We seek the pressure at which MoSi2 (I4/mmm) has a c-axis product of resistivity and mean free path of 40.76 ×10⁻¹⁶ Ω m², within 0.20 ×10⁻¹⁶ Ω m². The answer comes from PBEsol calculations in the unnamed code. The calculations can be done at 0, 3, 6, 9 and 12 GPa only.

The search begins at 0 GPa, with a result of 42.02 ×10⁻¹⁶ Ω m². The search started from an extreme setting. That run gave a value that was too high. All remaining settings therefore lie on one side. The next choice was 3 GPa, which gave 40.74 ×10⁻¹⁶ Ω m². The value falls within the tolerance. The search took two runs in all.